Goal of this search: a lattice parameter a of 3.020 Å for Mg4Zn3O7 (R3m), with a tolerance of 0.002 Å. The setting varied is pressure. Calculations use PBE in VASP 6.6.1. We may pick from 0, 2, 4 and 8 GPa. No other setting can be run.

At 0 GPa, the first run gives 3.033 Å. Here the result is too high. It is known that pressure usually shortens the lattice parameters. Following this, we try 2 GPa. It yields 3.021 Å. The search ends at 2 GPa. Its value of 3.021 Å lies within the tolerance. Total: two runs.